At which biaxial strain in the (001) plane does the band gap of HfSnTe4 (I-4) come to 0.39 eV, within 0.01 eV? We answer this with SCAN runs in VASP. The structures come from an earlier relaxation with PBE, a different method from the one used here. The setup allows runs at -2.4, -1.2, 0, +1.2 and +2.4 % and at no other settings.

At 0 % the calculation returns 0.44 eV.
Above target, direction unknown. Second run at +1.2 %: 0.46 eV.
The linear estimate from the last two runs points to -3.0 %. We run at -2.4 %, the closest setting we have, and get 0.39 eV.
This is within the tolerance, so the search stops here.